**Selecting from germanium-doped crystals on the basis of substitution energy**

From a pool of 10 germanium-doped crystals, one candidate at a time is calculated with r2SCAN in the unnamed plane-wave code, with the goal of finding a substitution energy of 6.77 eV to within 0.10 eV.

Earlier calculations provide the distance to the site's neighbours for every candidate, as summarised in the following table.

| candidate | crystal structure | defect | mean distance to neighbours (Å) |
|---|---|---|---|
| BeSnAs2 | I-42d | Ge-doped, cell of 32 atoms | 2.4765 |
| InS | – | Ge-doped, sheet, cell of 36 atoms | 2.5123 |
| AlRu | CsCl type | Ge-doped, cell of 32 atoms | 2.5541 |
| Ga2Mo2C | P6_3/mmc | Ge-doped, cell of 40 atoms | 2.8759 |
| Nb2Si3C5 | P3m1 | Ge-doped, cell of 40 atoms | 2.3941 |
| MgCN2 | R-3m | Ge-doped, cell of 64 atoms | 1.7457 |
| MgSe | zinc blende | Ge-doped, cell of 54 atoms | 2.6762 |
| TiTa2Si2 | P4/mbm | Ge-doped, cell of 30 atoms | 2.6286 |
| ThAl2 | cubic Laves | Ge-doped, cell of 24 atoms | 2.8873 |
| TiAlCu2 | Heusler | Ge-doped, cell of 32 atoms | 2.6222 |

For germanium-doped crystals, earlier data suggest that the substitution energy is mostly lower where the distance to the site's neighbours is larger, which is used to direct the search.

The search starts with Ge-doped TiAlCu2, yielding 0.91 eV. With the value too low, a smaller distance to the site's neighbours is sought, and Ge-doped MgCN2 (1.7457 Å) is selected. It returns 6.77 eV. Agreement with 6.77 eV is achieved within the tolerance, identifying this crystal as the one sought.